**Finding the biaxial strain in the (001) plane that gives KY2CuS4 (Cmcm) a set band gap**

We calculate the band gap of KY2CuS4 (Cmcm) with r2SCAN in the unnamed plane-wave code at several values of the biaxial strain in the (001) plane until it equals 1.167 eV within 0.006 eV. Each structure was first relaxed with PBEsol. The search is restricted to the settings -1, -0.5, 0, +0.5 and +1 %.

A first run at 0 % yields 1.139 eV. The value falls short of the target. A second run at +0.5 %, to find the direction, gives 1.169 eV. This is within the tolerance of the target, so the search ends.